# Selecting from crystals that contain strontium by longitudinal speed of sound

Which of the 11 crystals that contain strontium reaches a longitudinal speed of sound of 5.2 km/s, within 0.1 km/s? To answer this, SevenNet-0+D3(BJ) calculations in SevenNet are run for one candidate at a time.

Known in advance, the mean atomic mass of the candidates is shown below.

```
candidate           mean atomic mass (u)
Sr2ZnTeO6 (C2/m)                      46
BaSrF4 (Fd-3m)                        50
SrLi3AlTe4 (P-43m)                    72
Sr2NiSeO6 (I4/m)                      41
BaSrHf2O6 (Cmmm)                      68
Sr2ZrTiO6 (Amm2)                      41
BaSrZrTiO6 (F-43m)                    46
Sr2I2O (Cmmm)                         89
SrHf2PbO6 (Imm2)                      75
Sr2SnPbO6 (C2/m)                      60
BaSrTiSnO6 (F-43m)                    49
```

Guiding the choice is a trend seen in earlier results for crystals that contain strontium, where a higher mean atomic mass mostly goes with a lower longitudinal speed of sound. The first candidate is SrLi3AlTe4, with a longitudinal speed of sound of 3.2 km/s. With the result too low, BaSrZrTiO6 is chosen for its lower mean atomic mass of 46 u. It yields 7.1 km/s. Linear estimation from the last two results suggests a mean atomic mass of about 59 u. With 60 u, Sr2SnPbO6 is the nearest candidate left. It yields 5.3 km/s. With this result, the crystal sought has been found.